## Tuning the density of La2H2C (I-4m2) by pressure

Target: a density of 3.96 g/cm³ for La2H2C (I-4m2), within 0.05 g/cm³. The setting varied is pressure, and the density is calculated with PBEsol using VASP. Runs are available only at 0, 2, 4 and 6 GPa.

Starting at 2 GPa yields 4.11 g/cm³. The value so far is too high. Since pressure raises the density, the next run moves to 0 GPa, which gives 3.87 g/cm³. No available setting meets the target. Neighbours 0 GPa and 2 GPa bracket 3.96 g/cm³, yet both miss the tolerance. Closest: 0 GPa, at 3.87 g/cm³. Linear interpolation puts the target at about 0.7 GPa.